Computational search for a given bulk modulus in crystals of space group P4/mmm that contain silver

Among 9 crystals of space group P4/mmm that contain silver, one with a bulk modulus of 126.95 GPa, within 7.00 GPa, is sought. The bulk modulus is calculated for one candidate at a time at the PBEsol level with the unnamed plane-wave code. For each candidate, the volume per atom obtained in earlier calculations is summarised in the table below.

\begin{tabular}{lr}
\hline
candidate & volume per atom (Å³) \\
\hline
AgRh3 & 14.28 \\
AgPt & 15.73 \\
TaCo2Ag & 13.11 \\
TiGa2Ag & 15.57 \\
SrIn2Ag & 24.63 \\
In4AgAu & 23.40 \\
Co2AgMo & 12.76 \\
VAg3 & 15.92 \\
InAg6Sn & 17.97 \\
\hline
\end{tabular}

In previous results for crystals of space group P4/mmm that contain silver, the volume per atom and the bulk modulus tend to move in opposite directions, so a larger volume per atom is taken to indicate a lower bulk modulus when candidates are selected.

1. A value of 62.24 GPa is obtained for In4AgAu, the first candidate.
2. As the result is too low, InAg6Sn is calculated next, its volume per atom of 17.97 Å³ being smaller. It yields 101.36 GPa.
3. Linear estimation based on the last two results indicates a volume per atom of roughly 14.42 Å³. The candidate nearest to this, AgRh3 at 14.28 Å³, results in 224.75 GPa.
4. A straight line through the last two results places the target at a volume per atom of about 17.20 Å³. Of the remaining candidates, VAg3 (15.92 Å³) lies closest and gives 123.84 GPa.

VAg3 meets the target of 126.95 GPa with 123.84 GPa, after four runs.